The aim is to find the pressure that gives TaO2 (P4_2/mnm) a density of 10.16 g/cm³, within 0.02 g/cm³. This is worked out with a series of calculations using MACE-MPA-0 in MACE. The choice is limited to the settings that can actually be calculated, namely 0, 3, 6 and 9 GPa.

The first run, at 6 GPa, gives 10.09 g/cm³. With the current value too low, we can use a simple physical fact. Pressure raises the density. Following this, the search moves to 9 GPa and obtains 10.20 g/cm³. The search ends without a match. Settings 6 GPa and 9 GPa sit next to each other and bracket the target of 10.16 g/cm³, but both results miss it by more than the tolerance. Of the two, 9 GPa comes closer, with 10.20 g/cm³. Drawing a straight line between them puts the target at roughly 7.9 GPa.